**Matching a target Fermi velocity in MnInNi2 (Heusler) through the biaxial strain in the (001) plane**

The question is at which biaxial strain in the (001) plane the Fermi velocity of MnInNi2 (Heusler) reaches 4.229 ×10⁵ m/s, within 0.020 ×10⁵ m/s. I answered it with calculations using optB86b-vdW in VASP. Structures came from an earlier relaxation with PBE. Runs were only possible at -2.4, -1.6, -0.8 and 0 %, so the answer is limited to those points.

Starting at 0 %, the result is 4.626 ×10⁵ m/s. With the first run at the end of the range already too high, the search could only move one way. Running -0.8 % gave 4.521 ×10⁵ m/s. Drawing a straight line through the last two points puts the target near -3.02 %. At -2.4 %, the closest setting available, the result is 4.240 ×10⁵ m/s. With that, the target is met within tolerance and no further runs are needed.